**A search over thickness of a film with (110) faces for a chosen electron affinity of InP (zinc blende)**

To find the thickness of a film with (110) faces at which InP (zinc blende) had an electron affinity of 4.219 eV, within 0.040 eV, a series of PBE calculations was run in the unnamed code. The calculations were restricted to the settings 4.2, 8.4, 12.6 and 16.9 Å, and no other values were accessible.

A first run was made at 16.9 Å and gave 4.298 eV.

Since the first run was at the limit of the range and gave too high a value, every remaining candidate lay on one side of it. The following run used 12.6 Å and returned 4.197 eV.

The search was therefore finished, having reached 4.219 eV within the tolerance.